This section seeks the strain along [0001] under uniaxial stress that brings the mean nearest-neighbour distance of Ga5InAsP5 (P3m1) to 2.455 Å within 0.002 Å, using a series of revPBE calculations in GPAW. The set of settings at which calculations were possible is limited to -1, 0, +1 and +2 %.

At 0 %, the initial run yields 2.433 Å. Given that the present result is too low, and given that stretching a crystal usually moves its atoms apart, the appropriate next setting is +1 %. It gives 2.443 Å.

Drawing a straight line through the two most recent results suggests about +2.2 %. The run is therefore made at +2 %, the nearest available setting, and yields 2.454 Å. The result is therefore within the tolerance, and the search concludes.

A summary of all runs, in the sequence in which they were made, is provided below.

```
strain (%)  mean nearest-neighbour distance (Å)
0                                         2.433
1                                         2.443
2                                         2.454
```